## The volume per atom at which PbSe (rock salt) attains a prescribed pressure

For PbSe (rock salt), the volume per atom is sought at which the pressure equals 2.5 GPa within a tolerance of 0.2 GPa. The calculations use r2SCAN+rVV10 in VASP. At settings other than 26.951, 27.209, 27.524, 27.768, 28.078, 28.097, 28.347, 28.671, 28.828, 28.925, 29.504, 29.814, 30.082, 30.682 and 31.552 Å³, no runs could be done.

The search begins at 29.504 Å³, where the result is −0.9 GPa. It is known that a smaller volume means a higher pressure. With the current value too low, the search therefore moves to 28.671 Å³, where the result is 0.7 GPa.

A linear estimate from the last two results places the target near 27.734 Å³. The run is made at 27.768 Å³, the closest available setting, and yields 2.6 GPa. The deviation from the target is now within the tolerance, and the search is concluded.